Calculations with LDA in VASP are used to identify which of 9 crystals of space group Immm that contain oxygen has a density of 8.295 g/cm³, to within 0.100 g/cm³. They are done one candidate at a time.

The following table gives the known mean atomic mass of every candidate.

| candidate | mean atomic mass (u) |
|---|---|
| Ti2NbWO8 | 41.7 |
| SiGe2SnO8 | 35.0 |
| Mg4CdO5 | 29.0 |
| Zr2TiO6 | 36.3 |
| Mg4ZnO5 | 24.3 |
| Hf2GeSnO8 | 56.4 |
| Lu2TaN3O | 84.1 |
| Mg4HgO5 | 37.8 |
| Zr2HfO6 | 50.8 |

Since earlier results for crystals of space group Immm that contain oxygen show that a higher mean atomic mass mostly comes with a higher density, the candidates are chosen with this in mind.

For Zr2HfO6, taken first, the result is 8.009 g/cm³. Too low. We move to a higher mean atomic mass and take Hf2GeSnO8, whose mean atomic mass is 56.4 u. The result is 8.247 g/cm³. With this value the target of 8.295 g/cm³ is met within the tolerance, and this crystal is taken as the one sought.